My aim is a crystal among 10 crystals that contain scandium with a density of 4.7 g/cm³, give or take 0.1 g/cm³. I run rVV10 calculations in the unnamed plane-wave code for one candidate after another. Here is the mean atomic mass of every candidate, known in advance.

```json
[
  {"candidate": "ScNbGe2F6", "structure": "Amm2", "mean atomic mass (u)": 40},
  {"candidate": "ScInGeS4", "structure": "R3m", "mean atomic mass (u)": 52},
  {"candidate": "Sc2GeSe4", "structure": "R3m", "mean atomic mass (u)": 68},
  {"candidate": "ScGaBN3", "structure": "Amm2", "mean atomic mass (u)": 28},
  {"candidate": "Sc2Ge2Se5", "structure": "P-3m1", "mean atomic mass (u)": 70},
  {"candidate": "ScTaPb2O6", "structure": "Pmm2", "mean atomic mass (u)": 74},
  {"candidate": "Sc2GaInGe4Te10", "structure": "P3m1", "mean atomic mass (u)": 102},
  {"candidate": "ScNbSn2F6", "structure": "Amm2", "mean atomic mass (u)": 49},
  {"candidate": "ScGeSnSbSe2S3", "structure": "P3m1", "mean atomic mass (u)": 68},
  {"candidate": "Sc4Te2SeS3", "structure": "Cm", "mean atomic mass (u)": 61}
]
```

Earlier results for crystals that contain scandium indicate that the density tends to be higher when the mean atomic mass is higher, so I chose candidates with this in mind.

The first candidate is Sc2GeSe4, with a density of 4.5 g/cm³. Since the result is too low, I moved to Sc2Ge2Se5, whose mean atomic mass is higher at 70 u. The result is 4.8 g/cm³. This crystal meets the target of 4.7 g/cm³, and I stopped the search here.